What biaxial strain in the (0001) plane brings the c-axis lattice thermal conductivity at 300 K of ScAlN2 (P3m1) to 55.43 W/(m K), within 0.10 W/(m K)? This was settled by calculations with PBEsol, using Quantum ESPRESSO. The answer has to be looked for among -1.2, 0, +1.2 and +2.4 %, since runs are possible at these settings only.

A value of 58.14 W/(m K) was obtained from the first run, at +2.4 %. Since the first run already used an extreme setting and its value came out too high, the search could only continue in one direction. The next run was made at +1.2 %, which gave 56.24 W/(m K). The last step went the right way but not far enough, so 0 %, further on, was run next. It gave 56.11 W/(m K). Going further in the same direction, a run at -1.2 % was made, giving 55.40 W/(m K). This agrees with the target of 55.43 W/(m K) within the tolerance. In total, four runs were made. Exactly 55.43 W/(m K) would be obtained at about -1.15 %, as estimated by interpolation between the runs.